Which strain along [010] under uniaxial stress brings the volume per atom of TiAl2 (Cmmm) to 16.15 Å³, within 0.01 Å³? Calculations with PBE in the unnamed plane-wave code can answer this. Please keep in mind that only -1, 0, +1 and +2 % can be computed. Intermediate settings are not accessible.

At 0 %, the calculation gives 15.96 Å³. Because stretching a crystal usually gives it more volume, and the current value is too low, the appropriate next step is +2 %. The run there gives 16.14 Å³. That is close enough to the target of 16.15 Å³, and the search concludes after two runs.